## Tuning the volume per atom of HfNbP2 (P-6m2) by strain along [1-100] under uniaxial stress

I ask at which strain along [1-100] under uniaxial stress the volume per atom of HfNbP2 (P-6m2) reaches 16.863 Å³, within 0.009 Å³, and answer it with MACE-MPA-0 calculations in MACE 0.3.16. Calculations can be done at -0.75, 0, +0.75 and +1.5 % and at no other settings.

A first calculation at 0 % yields 16.809 Å³.

So far the result is too low. It is known that stretching a crystal usually gives it more volume. This points me to +1.5 %, and that run gives 16.927 Å³.

From the last two runs, a straight line points to about +0.69 %. At +0.75 %, the nearest available setting, the result is 16.866 Å³.

This result lies close enough to 16.863 Å³, and the search ends after three runs.